Among 11 crystals that contain gold, I wanted one with an elastic constant C12 of 56 GPa, to within 2 GPa. The elastic constant C12 was calculated with MACE-MPA-0 in MACE 0.3.16 for one candidate at a time.

Earlier calculations already give the volume per atom for all candidates. Here they are:

```
candidate   structure  volume per atom (Å³)
InAgAuPd        F-43m                  18.1
Ti4Au3Ir       P4/mmm                  16.7
Th2AlAu3        P-6m2                  23.1
Cu3Au3Sn2       P-6m2                  17.5
CuAuSn2         P-6m2                  21.6
Ga3In5Au4       P-43m                  23.2
Ni3Ag2Au        P-3m1                  14.5
AlAuSe2          P3m1                  25.5
InAuPd3Sn        P3m1                  17.7
CrAuTe2         P-3m1                  24.0
In2Au2SnSb      P-4m2                  25.8
```

Earlier results for crystals that contain gold show that those with a larger volume per atom mostly have a lower elastic constant C12. I used this to guide the choice.

For Th2AlAu3, the first one I calculated, the elastic constant C12 is 107 GPa. Too high. I moved to In2Au2SnSb, whose volume per atom is larger at 25.8 Å³, and got 57 GPa. That matches the target of 56 GPa within the tolerance, so this crystal is the one, found after two runs.